**Adjusting the biaxial strain in the (010) plane to obtain a target density for KTaCu2Se4 (Ama2)**

The question addressed here was at which biaxial strain in the (010) plane the density of KTaCu2Se4 (Ama2) would equal 5.68 g/cm³ to within 0.01 g/cm³. It was answered with PBEsol calculations in Quantum ESPRESSO 7.5. The grid of settings comprised -2, -1, 0, +1 and +2 % only.

The first run, at 0 %, gave 5.54 g/cm³. The run so far had given a value that was too low. The next setting, -1 %, was taken on the side indicated because stretching a crystal usually lowers its density. It yielded 5.61 g/cm³. A straight line through the last two runs reached the target at about -2.0 %. The nearest available setting was -2 %, which gave 5.68 g/cm³. With this result inside the tolerance, the search ended.